In this exercise, the strain along [100] under uniaxial stress is varied until the mean nearest-neighbour distance of Al2In4Sb3P3 (Cm) lies within 0.0008 Å of 2.6075 Å. The mean nearest-neighbour distance is calculated with PBE in VASP 6.6.1. Keep in mind that calculations are possible at 0, +1.2, +2.4 and +3.6 % only.

We start at +2.4 % and obtain 2.6027 Å.

So far the result is too low, and it is known that stretching a crystal usually moves its atoms apart. The search therefore continues with +3.6 % and obtains 2.6080 Å.

That is close enough to 2.6075 Å to lie within the tolerance, so the search stops after two runs.